Finding a chosen longitudinal speed of sound among crystals that contain gold

Which of 11 crystals that contain gold has a longitudinal speed of sound of 5.670 km/s, within 0.100 km/s? The longitudinal speed of sound is calculated for one candidate at a time. The calculations use PBE in VASP 6.6.1.

The mean nearest-neighbour distance of every candidate is known from earlier calculations. Here they are.

```json
[
  {"candidate": "MnAu", "structure": "CsCl type", "mean nearest-neighbour distance (Å)": 2.77},
  {"candidate": "AuPd", "structure": "P4/mmm", "mean nearest-neighbour distance (Å)": 2.86},
  {"candidate": "InAuPdPt", "structure": "Pmm2", "mean nearest-neighbour distance (Å)": 2.85},
  {"candidate": "ZnAlAu", "structure": "half-Heusler", "mean nearest-neighbour distance (Å)": 2.63},
  {"candidate": "Au3Pd", "structure": "Cu3Au type", "mean nearest-neighbour distance (Å)": 2.90},
  {"candidate": "GaCo4AuS8", "structure": "F-43m", "mean nearest-neighbour distance (Å)": 2.27},
  {"candidate": "Ag3Au", "structure": "Cu3Au type", "mean nearest-neighbour distance (Å)": 2.93},
  {"candidate": "AlAuS2", "structure": "P6_3/mmc", "mean nearest-neighbour distance (Å)": 2.34},
  {"candidate": "Al5AuS8", "structure": "F-43m", "mean nearest-neighbour distance (Å)": 2.36},
  {"candidate": "La2ZnAu", "structure": "P4/mmm", "mean nearest-neighbour distance (Å)": 3.27},
  {"candidate": "CoAu3", "structure": "Cu3Au type", "mean nearest-neighbour distance (Å)": 2.87}
]
```

Among crystals that contain gold, a larger mean nearest-neighbour distance mostly goes with a lower longitudinal speed of sound. Earlier results show this. We use it to pick the next candidate.

Ag3Au is calculated first. The result is 3.396 km/s. This lies below the target. A smaller mean nearest-neighbour distance should help. GaCo4AuS8 is taken next, with a mean nearest-neighbour distance of 2.27 Å. The result is 5.630 km/s. The search ends with GaCo4AuS8. Its value of 5.630 km/s meets the target.